At which biaxial strain in the (001) plane does BN (zinc blende) have a Debye temperature of 1891 K, within 2 K? Calculations with PBEsol in Quantum ESPRESSO provide the answer. The calculations can only be run at the following settings: -0.5, 0, +0.5 and +1 %.

The first run, at 0 %, gives 1901 K. We are above the target, and with only one run the way forward is not clear. At +1 % the value is 1878 K. A straight line through the last two runs reaches the target at about +0.43 %. The nearest setting available is +0.5 %, which gives 1890 K. This result is close enough to the target of 1891 K, and the search stops after three runs.